**Control of volume per atom in InP (zinc blende) by pressure**

The task is to find the pressure at which InP (zinc blende) has a volume per atom of 24.855 Å³, to within 0.100 Å³. Calculations with SCAN, run in VASP, are used for this. The setting can take only the values 0, 2, 4 and 8 GPa, and each run uses one of these.

The first run, at 4 GPa, gives 24.231 Å³. So far the value is too low. It is known that pressure lowers the volume per atom. The search therefore moves to 0 GPa, with the result 25.500 Å³. A linear estimate gives about 2.0 GPa. The next run uses the nearest available setting, 2 GPa, and yields 24.819 Å³. The target is reached within the tolerance after three runs, and the search ends here.

The table below lists all runs described above, in the order in which they were made.

```
pressure (GPa),volume per atom (Å³)
4,24.231
0,25.500
2,24.819
```